We want to find the pressure at which ZrSiC2 (Cm) has a band gap of 0.34 eV, to within 0.01 eV, using optB86b-vdW calculations in VASP. Before these calculations, all structures were relaxed with PBE. Calculations are available only at the following settings: 0, 1.5, 3 and 6 GPa.

We begin at 3 GPa and obtain 0.29 eV. That falls short of the target. To learn which direction helps, we make a second run at 1.5 GPa, which gives 0.32 eV. From a linear estimate based on the last two runs, the target should be reached near 0.5 GPa. The closest setting we can use is 0 GPa, and it yields 0.34 eV. With that, the target is met within the tolerance, and the search ends.

It is useful to see these runs side by side, so the table below repeats each of them in the order in which it was made.

```json
[
  {"pressure (GPa)": 3, "band gap (eV)": 0.29},
  {"pressure (GPa)": 1.5, "band gap (eV)": 0.32},
  {"pressure (GPa)": 0, "band gap (eV)": 0.34}
]
```